### Screening crystals of space group Imm2 that contain sulfur by their minimum direct gap

We search among 14 crystals of space group Imm2 that contain sulfur for one whose minimum direct gap equals 0.63 eV to within 0.06 eV. Each candidate is calculated in turn, using PBEsol in VASP.

Each candidate's mean atomic mass, known beforehand, appears in the table that follows.

```
candidate    mean atomic mass (u)
Mg5Te2Se2S                   56.7
MgHg2S3                      86.9
Zn3Hg2SeS4                   80.5
Zn3Se2S                      64.4
Al2SeS2                      39.4
In2S3                        65.2
Mg2HgSeS2                    65.4
MgZn4Se4S                    63.4
Ba5In4Te4S7                  94.0
Cd3SeS2                      80.1
Pb5Te2Se2S                  148.1
Cd3Se2S                      87.9
Mg4CdSe4S                    55.8
GaInTeS2                     75.3
```

For crystals of space group Imm2 that contain sulfur, earlier results suggest that the mean atomic mass and the minimum direct gap tend to move in opposite directions: a higher mean atomic mass mostly comes with a smaller minimum direct gap. This guides the choice of candidates.

1. Our first calculation is for GaInTeS2, and it returns a minimum direct gap of 1.72 eV.
2. That result is too high, so a crystal with a higher mean atomic mass comes next: Pb5Te2Se2S, whose mean atomic mass is 148.1 u. It gives 0.20 eV.
3. The result falls short of the target. We therefore choose Cd3Se2S, with its lower mean atomic mass of 87.9 u, and the calculation gives 0.60 eV.

Because this result meets the target of 0.63 eV within the tolerance, this crystal is the one the search was after.